Which of 10 sulfur-doped crystals has a substitution energy of 4.3 eV, to within 0.2 eV? We calculate the substitution energy one candidate at a time with r2SCAN in VASP.

For each candidate the change in volume per atom is already known from earlier calculations:

```
candidate,crystal structure,defect,change in volume (%)
GaAgO2,R-3m,"S-doped, cell of 28 atoms",4.165
B5As2P3,Imm2,"S-doped, cell of 30 atoms",-0.004
MgSe,wurtzite,"S-doped, cell of 36 atoms",-0.821
Rb2Te,antifluorite,"S-doped, cell of 24 atoms",-3.254
AlAgO2,P6_3/mmc,"S-doped, cell of 32 atoms",4.189
PdTeSe,P3m1,"S-doped, cell of 27 atoms",-0.658
Ba3SrH6Se12N2,P-6,"S-doped, cell of 24 atoms",-0.716
Hg4Te3Se,P-43m,"S-doped, cell of 32 atoms",-0.716
ScAl5N6,C2/m,"S-doped, cell of 36 atoms",4.255
YN,rock salt,"S-doped, cell of 32 atoms",2.546
```

For sulfur-doped crystals, earlier results suggest that the change in volume per atom and the substitution energy tend to rise together. That helps in choosing which candidate to try.

Our first choice is S-doped GaAgO2, with a result of 2.9 eV.

This is too low, so we go to a crystal with a larger change in volume per atom: S-doped ScAl5N6, whose change in volume per atom is 4.255 %. It gives 5.4 eV.

Too high, so we pick a smaller change in volume per atom. For S-doped AlAgO2, with 4.189 %, we get 4.2 eV.

S-doped AlAgO2 gives 4.2 eV, which meets the target. We needed three runs.